# Setting the biaxial strain in the (001) plane to reach a target Fermi velocity in Ni2PI (Cm)

At which biaxial strain in the (001) plane does the Fermi velocity of Ni2PI (Cm) come to 3.617 ×10⁵ m/s, within 0.020 ×10⁵ m/s? We answered this with PBE calculations in Quantum ESPRESSO. Only 0, +1.2, +2.4 and +3.6 % are available as settings for the runs.

Starting at 0 %, we obtain 3.659 ×10⁵ m/s. An extreme setting was tried first. It gave a value that was too high, which left settings on one side only. The second run, with +2.4 %, gave 3.455 ×10⁵ m/s. The target lies between the results at 0 % and +2.4 %. The next run is at +1.2 %, between the two. It gives 3.551 ×10⁵ m/s. The target of 3.617 ×10⁵ m/s lies between the results for 0 % and +1.2 %. These settings are neighbours. Neither result is within the tolerance, so the search ends without a match. The closest result, 3.659 ×10⁵ m/s, came from 0 %. Interpolating linearly between the two gives about +0.5 %.

All runs described above are collected in the following table, in order.

| strain (%) | mean Fermi velocity (×10⁵ m/s) |
|---|---|
| 0 | 3.659 |
| 2.4 | 3.455 |
| 1.2 | 3.551 |